This search covers 13 films that contain cobalt. The target is a net spin moment per atom of 0.411 μB, within 0.050 μB. PBEsol calculations in VASP are run for one candidate at a time.

Earlier calculations provide one density of states near the Fermi level per candidate. The table lists these values.

| candidate | crystal structure | film | DOS within 0.2 eV of the Fermi level (states/eV per atom) |
|---|---|---|---|
| CoNi2H3(001) | – | 11 Å, Co at the surface | 0.727 |
| ZnCo(11-20) | WC type | 3.8 Å | 1.170 |
| Co2Ni3(0001) | – | 10 Å, Co at the surface | 1.390 |
| Co2Sb(100) | P4/nmm | 3.7 Å | 1.118 |
| CoCu2Ag(11-20) | P3m1 | 5.2 Å | 0.772 |
| AlFe2Co(110) | P4/mmm | 3.8 Å | 0.900 |
| Co2CuAg(010) | Cm | 6.5 Å | 1.032 |
| FeCoB2(100) | Pmn2_1 | 6.0 Å | 0.646 |
| Co5Ni2(110) | – | 9 Å, Ni at the surface | 1.250 |
| CoNiPd2(110) | Pmm2 | 8.5 Å | 1.213 |
| VAlCo2(110) | Heusler | 6.0 Å | 0.986 |
| In2CoNi(110) | P4/mmm | 4.4 Å | 1.213 |
| CoPdGe(100) | P4/nmm | 3.6 Å | 1.042 |

Within films that contain cobalt, the densities of states near the Fermi level and net spin moments per atom from earlier results mostly rise together. A higher density of states near the Fermi level thus points to a larger net spin moment per atom. This guides which candidate is tried next.

The calculation for Co5Ni2(110) comes first. It yields 1.393 μB. The result exceeds the target. So we choose CoCu2Ag(11-20), whose density of states near the Fermi level is lower at 0.772 states/eV per atom. Its result is 0.425 μB. The tolerance is met by this crystal. The search took two runs in total.